# Screening crystals with the rutile structure by minimum direct gap

This search uses LDA in FLEUR MaX-R8.1 to calculate the minimum direct gap of 8 crystals with the rutile structure, one at a time, until one comes to 2.938 eV within 0.090 eV. Before these calculations, the crystal structures were relaxed with PBEsol. Each candidate's mean atomic mass is already available. Here they are.

```
candidate  mean atomic mass (u)
HfO2                      70.16
MgF2                      20.77
TiO2                      26.62
PbBr2                    122.34
PbCl2                     92.70
ZnF2                      34.46
PbI2                     153.67
MgH2                       8.77
```

For crystals with the rutile structure, earlier data suggest the mean atomic mass and the minimum direct gap mostly move in opposite directions: a higher mean atomic mass usually means a smaller minimum direct gap. This steers the search. Candidate one is PbI2, and it gives 2.053 eV. Below target. Next is PbBr2, chosen for its lower mean atomic mass (122.34 u), and it gives 2.498 eV. The last two results, taken on a straight line, suggest a mean atomic mass of roughly 91.36 u. Nearest to that among the rest is PbCl2 (92.70 u), giving 2.926 eV. This crystal meets the target, so the search is done.